The task is to find the biaxial strain in the (0001) plane at which the volume per atom of Zn2SeS (P3m1) reaches 21.40 Å³, within 0.04 Å³. Stillinger-Weber calculations in LAMMPS 22 Jul 2025 provide the answer. The available runs cover 0, +1, +2 and +3 % and no settings in between.

At +3 %, the first run yields 22.21 Å³. The current result is too high, and stretching a crystal usually gives it more volume. The search therefore tries +1 % next and obtains 21.68 Å³. The linear estimate from the last two runs puts the target near -0.1 %. We run the closest setting, 0 %, and get 21.42 Å³. This is close enough to 21.40 Å³ to meet the tolerance, so no further runs follow.